We have 11 crystals that contain molybdenum, and we want the one whose minimum optical phonon frequency comes to 193.79 cm⁻¹, give or take 9.00 cm⁻¹. Each candidate gets its own optB88-vdW calculation in VASP 6.6.1.

We start from what earlier calculations tell us about the volume per atom of each candidate:

| candidate | volume per atom (Å³) |
|---|---|
| MoTe2 (P6_3/mmc) | 26.2 |
| NiMo (Pmma) | 13.1 |
| TiNbMo2 (Heusler) | 16.3 |
| TaW2Mo (Heusler) | 16.5 |
| MoS2 (R3m) | 18.2 |
| MoO2 (R3m) | 11.4 |
| MoPb2 (P6_222) | 22.6 |
| InMo3 (P4/mmm) | 17.2 |
| MoSi2 (P6_222) | 13.7 |
| MoTe2 (R3m) | 26.3 |
| TiMo (Cmmm) | 15.8 |

Earlier results give a useful rule for crystals that contain molybdenum: where the volume per atom is larger, the minimum optical phonon frequency is mostly lower. We let this guide the choice.

We begin with TiMo. The calculation gives 169.70 cm⁻¹.

With the value below the target, MoSi2 is tried next for its smaller volume per atom of 13.7 Å³. The result is 193.07 cm⁻¹.

That matches the target of 193.79 cm⁻¹, and we can stop after two runs.